Searching crystals of three elements for a given band gap

We look among 13 crystals of three elements for one whose band gap equals 2.999 eV to within 0.100 eV. Each candidate in turn receives an r2SCANh calculation in the unnamed code. A relaxation with PBEsol precedes these calculations and fixes the crystal structures.

We know the mean atomic mass of all candidates in advance, as the table below shows.

```
candidate              mean atomic mass (u)
ScGaO3 (R-3c)                            33
InAlN2 (P3m1)                            42
MgCdTe2 (R3m)                            98
CrCdF6 (R-3)                             35
ScPtSb (half-Heusler)                   121
WTeO6 (R32)                              51
ScGaO3 (R3c)                             33
ScInO3 (R-3c)                            42
MgCd3O4 (P3m1)                           53
In5Sb2P3 (I-4m2)                         91
InCuO2 (R-3m)                            53
ZnCr2O4 (spinel)                         33
HfSiO4 (Cmmm)                            45
```

The choice of the next candidate follows a trend seen in earlier results for crystals of three elements: a higher mean atomic mass mostly comes with a smaller band gap.

We begin with ZnCr2O4, which gives 3.584 eV. The value lies above the target. We therefore choose HfSiO4, with a higher mean atomic mass of 45 u, and obtain 3.345 eV. This result is too high, so we turn to a crystal with a higher mean atomic mass: WTeO6, whose mean atomic mass is 51 u. It gives 2.976 eV. Here the result agrees with the target of 2.999 eV, which identifies this crystal as the one sought.